### Tuning the minimum direct gap of MgSe (rock salt) through the pressure

For MgSe (rock salt), the goal is a minimum direct gap of 2.43 eV, with a tolerance of 0.01 eV. The setting to vary is the pressure, and each run is a PBE calculation in the unnamed plane-wave code. The available runs cover -2, -1, 0, 0.3, 0.7, 1.5, 3, 5 and 7.5 GPa and nothing in between.

Starting from 0 GPa, the calculation gives 2.40 eV. The value is below the target. One point gives no direction, so we try 0.3 GPa next and get 2.43 eV. This lies close enough to the target to end the search.